The aim is to find the biaxial strain in the (001) plane at which the volume per atom of TiCoF6 (P4/mmm) reaches 15.627 Å³, to within 0.040 Å³. The volume per atom is calculated with PET-OMat-S in UPET. Calculations are available only at the following settings: -1.6, -0.8, 0, +0.8 and +1.6 %.

At -1.6 %, the first run yields 14.967 Å³.
As the result to date is too low, and because stretching a crystal usually gives it more volume, the search moves to 0 %. This gives 15.404 Å³.
A linear estimate based on the last two runs gives about +0.82 %. Taking the nearest available setting, +0.8 %, the result is 15.629 Å³.
That is close enough to 15.627 Å³, and no further runs are made. In total three runs were needed.